## Target minimum direct gap of W3MoSe6S2 (P3m1): scan over strain along [1-100] under uniaxial stress

The question was at which strain along [1-100] under uniaxial stress the minimum direct gap of W3MoSe6S2 (P3m1) would come to 0.927 eV, with a tolerance of 0.010 eV. Calculations with rev-vdW-DF2 in CP2K 2026.2 were used to answer it. The available settings were -3, -2, -1 and 0 %, and no runs were made at other values.

Starting at 0 %, the calculation returned 0.857 eV. The first result, obtained at the end of the available range, was too low. Only one direction was left to search, and −1 % was tried next. It gave 0.907 eV. Since the last step had not gone far enough, the next run was at −2 %. The result was 0.955 eV. No setting met the requirement. The neighbouring settings −2 % and −1 % gave results on either side of 0.927 eV, and both were outside the tolerance. −1 % came closest, at 0.907 eV, and linear interpolation placed the target at roughly −1.4 %.